# Selecting from crystals of three elements on the basis of maximum zone-centre phonon frequency without LO shift

One at a time, 15 crystals of three elements are calculated with MACE-MPA-0 in MACE until one shows a maximum zone-centre phonon frequency without LO shift of 408.96 cm⁻¹, within 20.00 cm⁻¹.

The table below summarises the bulk modulus of the candidates, known from earlier calculations.

```
candidate  structure  bulk modulus (GPa)
NaMg14Ta       P-6m2                38.6
K2MgO2          Immm                33.4
Zn2Ni5Cu      I4/mmm               155.1
Fe5Ni4Pt        Pmmm               184.0
Al6Ni5Rh      P4/mmm               175.7
OsAsP         Pmn2_1               204.0
Zr3MoSi4          Pm               153.9
TiSiO4       P-42_1m               249.2
HfMo2N3        P-3m1               306.5
TiSiO4        Pmn2_1               236.7
Al2SbAs          R3m                60.5
ZrCrN2         P-6m2               202.2
VMnSi2          P2_1               141.6
MgZnSe2          R3m                50.9
ZnHg2S3         P3m1                52.4
```

The choice is guided by earlier results for crystals of three elements: in these, a higher bulk modulus mostly comes with a higher maximum zone-centre phonon frequency without LO shift.

First comes ZnHg2S3, with a maximum zone-centre phonon frequency without LO shift of 292.99 cm⁻¹. Too low a result calls for a higher bulk modulus, and VMnSi2, with 141.6 GPa, gives 421.22 cm⁻¹. The crystal thus meets the target within the tolerance, and the search ended.